# Sifting through crystals that contain zirconium in pursuit of a given formation energy

Among 11 crystals that contain zirconium, is there one whose formation energy comes to -0.48 eV/atom, within 0.10 eV/atom? The formation energy of each candidate is worked out in turn, using MACE-MPA-0 in MACE.

The volume per atom of every candidate is known from earlier calculations and is listed here.

```
candidate          volume per atom (Å³)
ZrHf3O8 (P-1)                     11.90
Zr2W3Si4 (C2/m)                   15.77
Zr4Al2CO (P-31m)                  16.85
ZrNb7N8 (Pmmm)                    11.23
ZrPt6Si6 (P6/mmm)                 15.57
ZrHf2Ti2N5 (Imm2)                 11.07
Zr2HfGeO8 (P2/m)                  10.89
ZrNbC2 (P3m1)                     13.87
SrSc2ZrO6 (R32)                   12.97
ZrTiW12 (Cmmm)                    16.41
ZrAlIn2BO6 (R3m)                  15.77
```

Looking at earlier results for crystals that contain zirconium, a larger volume per atom generally comes with a higher formation energy. This trend, limited to crystals that contain zirconium, shapes the search. For Zr2W3Si4, the first crystal calculated, the formation energy is -0.02 eV/atom. The last result is too high. Going to a smaller volume per atom means ZrPt6Si6, with 15.57 Å³, and its result is -0.43 eV/atom. With that result, the search has found its crystal, after two runs.